Finding the share of O replaced by N that gives Mg2ZrO4 (I-42d) the wanted lattice parameter c

Goal: find the share of O replaced by N at which Mg2ZrO4 (I-42d) has a lattice parameter c of 7.233 Å, give or take 0.002 Å. Method: PBEsol in the unnamed code. Calculations were possible at 0, 3.12, 6.25 and 12.5 %, and at no other settings.

The first calculation, at 12.5 %, gives 7.272 Å. The value from the first run is too high, and that run used the end setting of the range. So the only settings worth trying are on the opposite side. With 6.25 % the result is 7.250 Å. The last two runs, joined by a straight line, hit the target at roughly 1.4 %. 0 % is the nearest setting I can use, and it gives 7.222 Å. Drawing a straight line through the last two results puts the target near 2.5 %. I ran the nearest setting, 3.12 %, and got 7.234 Å. Good enough. The search ends here, after four runs in total.

The table below lists every run so far, oldest first.

```
share replaced (%)  c (Å)
12.5                7.272
6.25                7.250
0                   7.222
3.12                7.234
```